**Finding the biaxial strain in the (0001) plane at which Si3Ge2 (R3m) reaches a chosen mean nearest-neighbour distance**

Calculations with PBE in Quantum ESPRESSO 7.5 are used to find out which biaxial strain in the (0001) plane brings the mean nearest-neighbour distance of Si3Ge2 (R3m) to 2.3750 Å, to within 0.0020 Å. Calculations can only be carried out at the following settings: -2.4, -1.2, 0, +1.2 and +2.4 %.

At 0 %, the first calculation gives 2.3979 Å. The current result is too high. From physics it is known that stretching a crystal usually moves its atoms apart. Following this, the next run used -1.2 % and gave 2.3872 Å.

The last two results suggest, using a straight line, that the target lies at about -2.6 %. The run at -2.4 %, the nearest available setting, gives 2.3737 Å. This is within the tolerance of the target, so the search ends here.